Which of 11 crystals that contain tin has an effective electron mass of 0.16 mₑ, within 0.01 mₑ? To find out, I calculated the effective electron mass of the candidates one at a time with PBEsol in the unnamed code. For each candidate, the band gap has been calculated previously and is given in the following table.

| candidate | structure | band gap (eV) |
|---|---|---|
| MgSnAsP | I2_12_12_1 | 0.863 |
| TiSiGeSnO8 | Imm2 | 1.851 |
| SiGeSn2O8 | Cmmm | 1.425 |
| SiSn3O8 | P2 | 1.647 |
| Ge3Sn3N8 | P-6 | 0.739 |
| SiGe4SnN8 | Pm | 1.868 |
| Hf3SnPb2O9 | P-3m1 | 2.111 |
| Be2SiSnP4 | I-4 | 0.760 |
| CdSnO3 | R32 | 0.491 |
| Mg3Al2SnO8 | Cm | 2.872 |
| Ba2CaSn3O9 | P-3m1 | 1.119 |

In earlier results for crystals that contain tin, the band gaps and effective electron masses mostly rise together, a larger band gap going with a larger effective electron mass. I used this when choosing among the candidates.

Starting with SiGe4SnN8, I obtained an effective electron mass of 0.26 mₑ. Since this exceeds the target, I turned to a crystal with a smaller band gap, namely TiSiGeSnO8 (1.851 eV), and obtained 1.41 mₑ. The result for TiSiGeSnO8 moved away from the target, against the rule of thumb, so the band gap is evidently not all that counts. I continued the search nonetheless. To bring the value down, the next crystal needed a smaller band gap. I took CdSnO3, with 0.491 eV, and the result was 0.15 mₑ. This is the crystal sought. The search took three runs in total.